## Selecting among crystals of the WC type by minimum optical phonon frequency

The aim is a crystal among 10 crystals of the WC type whose minimum optical phonon frequency is 347.5 cm⁻¹, within 20.0 cm⁻¹. The minimum optical phonon frequency is obtained with LDA in GPAW for one candidate after another.

Below is the mean nearest-neighbour distance of each candidate, taken from earlier calculations.

| candidate | mean nearest-neighbour distance (Å) |
|---|---|
| HfS | 2.56 |
| LaY | 3.52 |
| ZrS | 2.59 |
| NiAg | 2.64 |
| NbC | 2.24 |
| TaAs | 2.59 |
| NbP | 2.51 |
| TaC | 2.24 |
| TiS | 2.43 |
| CuIr | 2.61 |

For crystals of the WC type, earlier results link the mean nearest-neighbour distance to the minimum optical phonon frequency: where the mean nearest-neighbour distance is larger, the minimum optical phonon frequency is mostly lower. The choice of candidates follows this.

The first candidate is NbC, with a minimum optical phonon frequency of 514.6 cm⁻¹. The result exceeds the target. CuIr, whose mean nearest-neighbour distance is larger at 2.61 Å, follows and gives 110.6 cm⁻¹. A linear estimate from the last two results gives a mean nearest-neighbour distance of about 2.39 Å. Of the remaining candidates, TiS (2.43 Å) is closest. It yields 357.0 cm⁻¹. TiS meets the target with 357.0 cm⁻¹, after three runs.